Which of 11 crystals that contain copper has a maximum zone-centre phonon frequency without LO shift of 177 cm⁻¹, to within 20 cm⁻¹? To answer this, the maximum zone-centre phonon frequency without LO shift is calculated candidate by candidate with SevenNet-l3i5+D3(BJ), using SevenNet.

The starting point is the volume per atom of the candidates, taken from earlier calculations and given in the following table.

| candidate | structure | volume per atom (Å³) |
|---|---|---|
| Cu2GeSnO6 | R3 | 10.466 |
| CuAgCl2 | P3m1 | 21.789 |
| TlCu2BSe4 | I-4 | 20.945 |
| AlCuF4 | Cmmm | 11.766 |
| CuH12C4N20F2 | P4nc | 9.105 |
| CuAgI2 | P3m1 | 30.152 |
| InCu2BSe4 | I-4 | 20.459 |
| AlCuNCl | P3m1 | 13.665 |
| AlInCu2O4 | Imm2 | 11.883 |
| CuAgBr2 | P3m1 | 25.547 |
| InCuO2 | R-3m | 13.848 |

Earlier results for crystals that contain copper show that those with a larger volume per atom mostly have a lower maximum zone-centre phonon frequency without LO shift, and this guides the choice of the next candidate.

The first candidate is InCu2BSe4, for which the maximum zone-centre phonon frequency without LO shift comes out as 555 cm⁻¹. The result is above the target, so we continue with CuAgCl2, a candidate with a larger volume per atom (21.789 Å³), and obtain 268 cm⁻¹. This is too high, so the next candidate should have a larger volume per atom. We choose CuAgBr2, whose volume per atom is 25.547 Å³, and obtain 184 cm⁻¹. With this value inside the tolerance, the crystal sought has been found, and the search ends after three runs.